For Li (fcc), the biaxial strain in the (110) plane is sought that gives a mean nearest-neighbour distance of 3.0025 Å to within 0.0040 Å. Each setting is evaluated with optB86b-vdW in VASP. Runs can be carried out at 0, +1.2, +2.4 and +3.6 %, and at no other settings.

The first run, at +1.2 %, gives 3.0400 Å. Because the value exceeds the target and one run gives no direction, the next calculation is made at +3.6 %, with the result 3.0000 Å. In total two runs were needed, as this result falls within the tolerance. An interpolation between the calculated points places exactly 3.0025 Å at about +3.45 %.